Which of the crystals of four elements reaches a target formation energy

To identify which of 9 crystals of four elements has a formation energy of −0.68 eV/atom within 0.06 eV/atom, we calculate the candidates one at a time with PBEsol in SIESTA. Earlier calculations report the volume per atom of all candidates, and the table below summarises these values.

\begin{tabular}{lrr}
\hline
candidate & structure & volume per atom (Å³) \\
\hline
ScPb2BiO6 & Amm2 & 14.86 \\
BaAlSiH & P3m1 & 20.42 \\
ScGaCu2O4 & Imm2 & 11.87 \\
KLaAl2Ge2 & Pmm2 & 24.64 \\
CdHg2Se2S & Imm2 & 27.71 \\
Zr3HfNbN5 & Imm2 & 11.51 \\
MnFeCoPt & P4mm & 12.64 \\
BaNa4S2I2 & P4/mmm & 33.69 \\
Y2ScGaN4 & Cm & 12.64 \\
\hline
\end{tabular}

The choice follows a trend from earlier results for crystals of four elements: those with a larger volume per atom mostly show a higher formation energy.

For KLaAl2Ge2, the first candidate, we obtain a formation energy of −0.35 eV/atom.

This is too high, so we turn to a crystal with a smaller volume per atom: BaAlSiH, with 20.42 Å³, gives −0.55 eV/atom.

Being above the target, this points to a crystal with a smaller volume per atom, and ScPb2BiO6, at 14.86 Å³, yields −1.64 eV/atom.

Search terminated without result. From the results so far and the search rule, the sought crystal should have a volume per atom between 14.86 Å³ and 20.42 Å³. None of the untried candidates falls in this interval. Closest value obtained: −0.55 eV/atom, for BaAlSiH.